Task: among 16 crystals that contain zinc, find one with a minimum direct gap of 4.2 eV ± 0.2 eV. Candidates are calculated one by one with GLLB-SC in GPAW 26.7.0. The crystal structures had been relaxed beforehand with r2SCAN.

The mean atomic mass, already known, is listed for each candidate:

```
candidate,structure,mean atomic mass (u)
ZnCdSe2,R3m,83.93
MgZnCd4S6,P3m1,60.97
Na2ZnSiO4,Pc,25.43
MgSc4ZnO8,F-43m,28.39
CaZnSi2O6,C2/c,25.76
Zn2BeHg3Te6,Cm,125.60
ZnCdTeSe,R3m,96.09
Zn2SiGeN4,P2_1,35.94
ZnBe2Cl6,C222,32.90
ZnCu2O4,I4_1/a,36.64
Zn2SeS,Pmn2_1,60.45
Zn5SeS4,Cm,53.41
ZnSe,zinc blende,72.18
ZnCdSeS,P3m1,72.21
ZnCdTe2,P-4m2,108.25
LiZnAs,half-Heusler,49.08
```

Previous results show that, for crystals that contain zinc, the mean atomic masses and minimum direct gaps mostly move in opposite directions: a higher mean atomic mass goes with a smaller minimum direct gap. The choice was made accordingly.

Starting with ZnCu2O4, a minimum direct gap of 1.3 eV is obtained.

The value falls short of the target. A lower mean atomic mass is chosen, that of Na2ZnSiO4 (25.43 u), giving 6.8 eV.

Linear estimate: mean atomic mass about 30.73 u. The closest remaining candidate is ZnBe2Cl6, at 32.90 u. Result: 7.8 eV.

ZnBe2Cl6 does not follow the rule of thumb: its result moved away from the target. Factors besides the mean atomic mass matter. Search continued. To bring the value down, Zn2SiGeN4 is calculated (mean atomic mass 35.94 u, higher): 4.2 eV.

This matches the target within the tolerance, and the search ends with this crystal.